## Search among crystals that contain tungsten for a target minimum direct gap

Among 11 crystals that contain tungsten, one with a minimum direct gap of 2.023 eV, within 0.020 eV, was sought. Candidates were calculated one after another with HSE06 in VASP 6.6.1. The geometries came from an earlier relaxation with PBE+D3(BJ). Known values of the mean atomic mass for the candidates were as follows.

```json
[
  {"candidate": "WMoSe3S (Cm)", "mean atomic mass (u)": 91.5},
  {"candidate": "W3MoS8 (Pmm2)", "mean atomic mass (u)": 75.3},
  {"candidate": "WMoTe2Se2 (Pm)", "mean atomic mass (u)": 115.5},
  {"candidate": "WMo3S8 (Pmm2)", "mean atomic mass (u)": 60.7},
  {"candidate": "W3MoTe2Se6 (P3m1)", "mean atomic mass (u)": 114.7},
  {"candidate": "W3MoTe8 (Pmm2)", "mean atomic mass (u)": 139.0},
  {"candidate": "CrWO6 (Pm)", "mean atomic mass (u)": 41.5},
  {"candidate": "WMoTe2S2 (P3m1)", "mean atomic mass (u)": 99.9},
  {"candidate": "W3MoSe8 (Pmm2)", "mean atomic mass (u)": 106.6},
  {"candidate": "W3Se2S4 (Cm)", "mean atomic mass (u)": 93.1},
  {"candidate": "WTeS (P-3m1)", "mean atomic mass (u)": 114.5}
]
```

Earlier data on crystals that contain tungsten linked a higher mean atomic mass with a smaller minimum direct gap in most cases. This relation, limited to crystals that contain tungsten, directed the search.

1. First, WMoTe2S2 was calculated. Its minimum direct gap came out as 1.819 eV.
2. Too low. A lower mean atomic mass was sought, and WMoSe3S, at 91.5 u, gave 1.837 eV.
3. The result lay below the target. The next candidate, WMo3S8, had a lower mean atomic mass (60.7 u) and gave 2.036 eV.

This was the crystal sought, and the search for 2.023 eV ended after three runs.